Identifying a crystal with a specified defect formation energy among point defects in crystals that contain scandium

This section reports on a search among 12 point defects in crystals that contain scandium for one with a defect formation energy of 1.9 eV, with a tolerance of 0.2 eV. Each candidate is calculated in turn with SevenNet-l3i5 in SevenNet 0.13.0.

The outward shift of the neighbours of each candidate is known from earlier calculations and is listed below.

```json
[
  {"candidate": "ScAuSi", "crystal structure": "P-6m2", "defect": "Sc vacancy (site 2 of 2), cell of 23 atoms", "mean outward shift of neighbours (Å)": 0.0},
  {"candidate": "ScAlO3", "crystal structure": "R32", "defect": "O vacancy (next to 2 Al), cell of 39 atoms", "mean outward shift of neighbours (Å)": 0.2},
  {"candidate": "MgScB4", "crystal structure": "Pmmm", "defect": "Mg vacancy, cell of 23 atoms", "mean outward shift of neighbours (Å)": 0.0},
  {"candidate": "Sc2GaInO6", "crystal structure": "P-3m1", "defect": "O vacancy (next to 3 Ga and 1 Sc), cell of 29 atoms", "mean outward shift of neighbours (Å)": 0.3},
  {"candidate": "ScInCu2O4", "crystal structure": "P-3m1", "defect": "In vacancy, cell of 31 atoms", "mean outward shift of neighbours (Å)": 0.1},
  {"candidate": "Sc2AlIn3N6", "crystal structure": "Pm", "defect": "N vacancy (next to 1 Al, 3 In and 2 Sc), cell of 23 atoms", "mean outward shift of neighbours (Å)": 0.0},
  {"candidate": "Sc2O3", "crystal structure": "C2/m", "defect": "Sc vacancy (site 3 of 3), cell of 44 atoms", "mean outward shift of neighbours (Å)": 0.2},
  {"candidate": "Sc6InN7", "crystal structure": "C2/m", "defect": "In-on-Sc antisite (site 3 of 3), cell of 28 atoms", "mean outward shift of neighbours (Å)": 0.0},
  {"candidate": "YSc4N5", "crystal structure": "C2/m", "defect": "Sc vacancy (site 2 of 2), cell of 29 atoms", "mean outward shift of neighbours (Å)": 0.2},
  {"candidate": "LuScBiSb", "crystal structure": "R3m", "defect": "Bi vacancy, cell of 27 atoms", "mean outward shift of neighbours (Å)": 0.2},
  {"candidate": "ScGaN2", "crystal structure": "Imma", "defect": "N vacancy (next to 3 Ga and 3 Sc), cell of 31 atoms", "mean outward shift of neighbours (Å)": 0.0},
  {"candidate": "Ba2ScTaO6", "crystal structure": "P4/mmm", "defect": "Ba vacancy, cell of 29 atoms", "mean outward shift of neighbours (Å)": 0.1}
]
```

The choice among the candidates draws on earlier results for point defects in crystals that contain scandium, in which those with a larger outward shift of the neighbours mostly also have a higher defect formation energy.

1. The search started from the Sc vacancy in Sc2O3, for which the calculated defect formation energy is 11.6 eV.
2. Since the value exceeds the target, the next candidate was chosen with a smaller outward shift of the neighbours. This is the Sc vacancy in ScAuSi, at 0.0 Å, and the result was 2.0 eV.

This crystal is therefore the one sought, and the search is concluded after two runs.